This search targets a mean nearest-neighbour distance of 2.389 Å (within 0.002 Å) for Ta2B (I4/mcm), varying the share of B replaced by C. All runs use PBEsol in the unnamed code. Runs can be performed at 0, 25, 50, 75 and 100 %, but not at any intermediate setting.

Our first run is at 50 % and gives 2.427 Å.

That is above the target. A second run, at 100 %, gives 2.389 Å and shows the direction. The result falls within the tolerance, and no further runs are needed.